Our question concerns W2Te2SeS (P3m1): which biaxial strain in the (0001) plane yields a minimum direct gap of 0.938 eV within 0.040 eV? We proceed by running GLLB-SC calculations in GPAW 26.7.0. Note for reference: the atomic positions and cells were relaxed with r2SCAN+D3(BJ) before these calculations were run. Since calculations could be done at -3, -1.5, 0, +1.5 and +3 % only, the question must be answered among these values.

We begin at 0 % and obtain 1.263 eV.

The value is above the target. With only one point we cannot tell the direction, so we try +1.5 % as well, which gives 1.014 eV.

That was in the right direction but fell short, so the next run is at +3 %, further along, which gives 0.804 eV.

Here the search finds no suitable setting. 0.938 eV falls between the results of +1.5 % and +3 %, two neighbouring settings, and both lie outside the tolerance. The closest result is that of +1.5 %, namely 1.014 eV, and a linear interpolation suggests +2.0 %.

All of the calculations mentioned so far appear below, listed in the order in which they were run.

```
strain (%)  minimum direct gap (eV)
0                             1.263
1.5                           1.014
3                             0.804
```